Finding a crystal with a wanted ionisation energy among sheets that contain hafnium

Among 9 sheets that contain hafnium, I looked for one with an ionisation energy of 6.1 eV, within 0.1 eV, calculating the ionisation energy with r2SCAN+D3(BJ) in GPAW for one candidate at a time.

The following table gives the mean nearest-neighbour distance of the candidates, taken from earlier calculations.

| candidate | form | mean nearest-neighbour distance (Å) |
|---|---|---|
| HfSe2 | 2 layers | 2.6685 |
| Hf3TiS8 | 2 layers | 2.4935 |
| HfSnS4 | 2 layers | 2.5452 |
| Hf2SeS3 | 2 layers | 2.5601 |
| Hf2Se3S | 2 layers | 2.6039 |
| Hf2TeSeS2 | single layer | 2.6177 |
| HfTeSe | turned 180°, Se over Hf | 2.7394 |
| HfSeS | 3 layers | 2.5834 |
| HfS2 | 3 layers | 2.5419 |

For sheets that contain hafnium, earlier results indicate that the ionisation energy is mostly lower where the mean nearest-neighbour distance is larger. The choice of candidates followed this.

I began with Hf2TeSeS2, whose ionisation energy came out as 5.2 eV.

This value is too low. A smaller mean nearest-neighbour distance was called for, so I chose HfS2, at 2.5419 Å, which gave 6.7 eV.

On a straight line through the two latest results, the target corresponds to a mean nearest-neighbour distance of about 2.5722 Å. Among the remaining crystals, HfSeS is closest at 2.5834 Å. It gave 6.1 eV.

That result identifies the crystal I was looking for, and no further candidates were examined.